Search for a target elastic constant C13 among crystals of space group P-4m2 that contain phosphorus

Calculations with PET-MAD-S 1.6+D3(BJ) in UPET, made for one candidate at a time, are used to identify which of 8 crystals of space group P-4m2 that contain phosphorus has an elastic constant C13 of 57 GPa, within 1 GPa.

The following table lists the volume per atom of each candidate, known from earlier calculations.

| candidate | volume per atom (Å³) |
|---|---|
| B2PN | 8.526 |
| GaInP2 | 22.542 |
| In2SbP | 29.585 |
| GaIn5P6 | 24.399 |
| In4SbAsP2 | 28.102 |
| In3CuP2Te2 | 27.418 |
| LiIn3P2Te2 | 28.448 |
| GaIn2As2P | 25.178 |

Earlier results for crystals of space group P-4m2 that contain phosphorus show that those with a larger volume per atom mostly have a lower elastic constant C13, and this guides the choice.

1. For the first candidate, In2SbP, the elastic constant C13 comes out as 44 GPa.
2. A smaller volume per atom is needed after this low result, and In3CuP2Te2, at 27.418 Å³, is calculated next, giving 48 GPa.
3. From a straight line through the two latest points, a volume per atom of about 22.542 Å³ is expected to meet the target. Next comes GaInP2, whose volume per atom of 22.542 Å³ is the closest available, with a result of 57 GPa.

In total three runs were needed to find the crystal that was looked for.